### Solving for the biaxial strain in the (001) plane at which Zr2Ag (I4/mmm) reaches a target density of states near the Fermi level

Task: find the biaxial strain in the (001) plane that brings the density of states near the Fermi level of Zr2Ag (I4/mmm) to 0.599 states/eV per atom. The result may deviate by 0.004 states/eV per atom. We compute with PBEsol in the unnamed code. We can run the calculation at -0.75, 0, +0.75 and +1.5 %, and at no other setting.

The search begins at 0 %. This gives 0.626 states/eV per atom.
Too high. A single run cannot show the direction. The next run is at -0.75 %. It yields 0.668 states/eV per atom.
Draw a straight line through the last two points. It meets the target near +0.48 %. At +0.75 %, the closest setting, we get 0.597 states/eV per atom.
This matches the target of 0.599 states/eV per atom within the tolerance. The search ends after three runs.